# ZnS (P6_3mc): uniaxial stress as controlled by strain along [11-20] under uniaxial stress

The question addressed here is what strain along [11-20] under uniaxial stress gives ZnS (P6_3mc) a uniaxial stress of −2.8 GPa, to within 0.3 GPa. Each step is a calculation with PBEsol, carried out in VASP. The available settings are limited to -3, -1.5, +1.5 and +3 %.

At −1.5 %, the starting point, the result is −1.4 GPa. The current value is too high, and more stretching needs more tensile stress. The search therefore continued with −3 %, which produced −3.0 GPa. This meets the target within the tolerance, and the search finished after two runs.